Our goal is a crystal with a band gap of 4.586 eV, within 0.200 eV, among 11 crystals that contain beryllium. With r2SCAN in the unnamed code, we calculate one candidate at a time until we find one. For every candidate the formation energy is known from earlier calculations, and the table below summarises these values.

```
candidate	formation energy (eV/atom)
BeSnPb2Te4 (P2/m)	-0.203
Zn3Be2Te3Se2 (R3m)	-0.610
Be3CoO4 (I-42m)	-2.407
Be3Sn (P-6m2)	0.827
ZnBeSe2 (Pmn2_1)	-0.873
Zn3BeSeS3 (R3m)	-0.984
Be3Ga (P-6m2)	0.373
Zn3Be3TeSe5 (Cm)	-0.759
BeCu3Te4 (P-43m)	-0.144
BeSeO4 (I-4)	-1.429
MgBe4CdTe6 (P3)	-0.517
```

Earlier results for crystals that contain beryllium show that those with a higher formation energy mostly have a smaller band gap, and we use this to guide the choice of candidates.

1. As a first candidate we take Zn3Be3TeSe5, which gives 2.483 eV.
2. Since we are below the target, the next candidate should have a lower formation energy. We choose BeSeO4, whose formation energy is -1.429 eV/atom, and get 5.191 eV.
3. From the last two results, a linear estimate gives a formation energy of roughly -1.279 eV/atom. Among the candidates left, Zn3BeSeS3 is nearest with -0.984 eV/atom. The result is 2.941 eV.

No untried candidate has a formation energy between -1.429 eV/atom and -0.984 eV/atom, which is the range that the results so far and the guiding rule point to for the crystal we are after. The search for a crystal meeting the target of 4.586 eV therefore finishes after three runs without a match, and the best result remains that of BeSeO4, at 5.191 eV.